**Search among crystals of space group C2/m that contain oxygen for a target band gap**

Among 11 crystals of space group C2/m that contain oxygen, one with a band gap of 0.89 eV, within 0.10 eV, is sought. The band gap is calculated for one candidate after another with LDA in VASP. Relaxation of the structures had been carried out beforehand with r2SCAN. The mean atomic mass of each candidate is already known and is listed below.

```
candidate  mean atomic mass (u)
GaInAu2O4                    80
In2Ge2O7                     44
Na2CO3                       18
W2S5O                        68
Nb3WO8                       49
LaNbO4                       49
Y2ScCu3O6                    42
In2O3                        56
CdSn2O3                      66
TiSi3O8                      22
Na2HfZnO4                    44
```

For crystals of space group C2/m that contain oxygen, a higher mean atomic mass has mostly been found together with a smaller band gap. The next candidate is chosen on this basis. As the first candidate, GaInAu2O4 is calculated, and its band gap comes out as 0.00 eV. The result falls short of the target, and a candidate with a lower mean atomic mass is therefore chosen, namely W2S5O (68 u). It yields 0.00 eV. The value lies below the target. The next candidate, In2O3, has a lower mean atomic mass (56 u) and yields 0.87 eV. The target value of 0.89 eV is reached with this crystal, after three runs in total.